This section searches 11 crystals with the cubic Laves structure for one whose elastic constant C11 is 126 GPa, within 8 GPa. Each candidate is calculated separately with MACE-MPA-0 in MACE. Earlier calculations give the following values of mean nearest-neighbour distance for the candidates.

| candidate | mean nearest-neighbour distance (Å) |
|---|---|
| TiZn2 | 2.67 |
| MgRu2 | 2.72 |
| KSb2 | 3.44 |
| Co2Mo | 2.47 |
| CaAl2 | 2.98 |
| BaAl2 | 3.19 |
| SrAl2 | 3.09 |
| TaFe2 | 2.55 |
| HfZn2 | 2.74 |
| ZrMo2 | 2.84 |
| TiMo2 | 2.76 |

Previous results for crystals with the cubic Laves structure show mean nearest-neighbour distance and elastic constant C11 varying in opposite directions in most cases, those with a larger mean nearest-neighbour distance having a lower elastic constant C11. This was used to direct the search.

1. TiMo2 is calculated first and gives 278 GPa.
2. The result lies above the target, so BaAl2, whose mean nearest-neighbour distance is larger at 3.19 Å, is calculated next. It yields 81 GPa.
3. By a straight line through the last two points, the target corresponds to a mean nearest-neighbour distance of about 3.09 Å. SrAl2, with 3.09 Å, is the closest of the remaining crystals and gives 93 GPa.
4. A linear estimate from the last two results places the target near a mean nearest-neighbour distance of 2.81 Å. The closest remaining candidate is ZrMo2 (2.84 Å), which gives 228 GPa.
5. A linear estimate based on the two most recent results suggests a mean nearest-neighbour distance near 3.03 Å. Calculated next is CaAl2, the nearest remaining at 2.98 Å, giving 110 GPa.

The search ended without a result. On the evidence of the computed values and the rule that guided the selection, the sought crystal would have a mean nearest-neighbour distance between 2.84 Å and 2.98 Å, but none of the remaining untried candidates falls within that range. The closest value obtained was that of CaAl2, at 110 GPa.